A target maximum zone-centre phonon frequency without LO shift among crystals of space group P-3m1

The aim is to find which of 11 crystals of space group P-3m1 has a maximum zone-centre phonon frequency without LO shift of 617.6 cm⁻¹, within 20.0 cm⁻¹. The maximum zone-centre phonon frequency without LO shift is calculated for one candidate at a time with PET-OMat-S in UPET.

For each candidate, the bulk modulus was already available from earlier calculations:

```json
[
  {"candidate": "Ta2MoC3", "bulk modulus (GPa)": 314.69},
  {"candidate": "MnFeSe2", "bulk modulus (GPa)": 106.19},
  {"candidate": "Hf2V", "bulk modulus (GPa)": 110.26},
  {"candidate": "In2CuAu", "bulk modulus (GPa)": 68.16},
  {"candidate": "CdAuSn2", "bulk modulus (GPa)": 40.90},
  {"candidate": "Ba2EuSi6", "bulk modulus (GPa)": 53.00},
  {"candidate": "Ti4V2CN", "bulk modulus (GPa)": 148.11},
  {"candidate": "NiPtTe2", "bulk modulus (GPa)": 102.98},
  {"candidate": "Ta2WC3", "bulk modulus (GPa)": 339.61},
  {"candidate": "Fe2Co3Ge", "bulk modulus (GPa)": 167.92},
  {"candidate": "CeAg2As2", "bulk modulus (GPa)": 75.19}
]
```

For crystals of space group P-3m1, earlier results show that a higher bulk modulus mostly goes with a higher maximum zone-centre phonon frequency without LO shift, and the choice of candidates followed this trend.

We start with Ta2WC3, which gives a maximum zone-centre phonon frequency without LO shift of 640.4 cm⁻¹.

Because this is too high, we move to a lower bulk modulus and calculate Ta2MoC3, whose bulk modulus is 314.69 GPa. This gives 619.4 cm⁻¹.

Ta2MoC3 reaches the target with 619.4 cm⁻¹, and the search stops after two runs.